Screening crystals of space group Cm for a target band gap

One candidate at a time, the band gap of 10 crystals of space group Cm is calculated with HSE06@PBE in GPAW until one lies within 0.060 eV of 1.072 eV. The crystal structures had been relaxed with PBEsol before these calculations. The table below lists the mean atomic mass, already known, for each candidate.

<table>
<tr><th>candidate</th><th>mean atomic mass (u)</th></tr>
<tr><td>Ge3Sn2Te3S2</td><td>90.22</td></tr>
<tr><td>Al6AsP5</td><td>32.64</td></tr>
<tr><td>Si3Ge6Sn</td><td>63.87</td></tr>
<tr><td>Al5InAs3P3</td><td>47.28</td></tr>
<tr><td>GaIn3As2P2</td><td>78.25</td></tr>
<tr><td>Mg2GeSnO6</td><td>33.59</td></tr>
<tr><td>Hg4Pb4SeS7</td><td>120.91</td></tr>
<tr><td>Mg2ZnCdS4</td><td>44.33</td></tr>
<tr><td>CaGaTlN2</td><td>68.44</td></tr>
<tr><td>Zn2Cd2SeS3</td><td>66.34</td></tr>
</table>

The choice draws on earlier results for crystals of space group Cm: those with a higher mean atomic mass mostly show a smaller band gap.

The search opens with Al5InAs3P3, which gives 1.930 eV. Since the result is above the target, the next candidate has a higher mean atomic mass. The choice is GaIn3As2P2 (78.25 u), which gives 0.873 eV. According to a straight line through the last two points, a mean atomic mass of about 72.42 u should meet the target. The closest remaining choice, CaGaTlN2 at 68.44 u, gives 1.057 eV. This crystal is the one the search was looking for, found after three runs.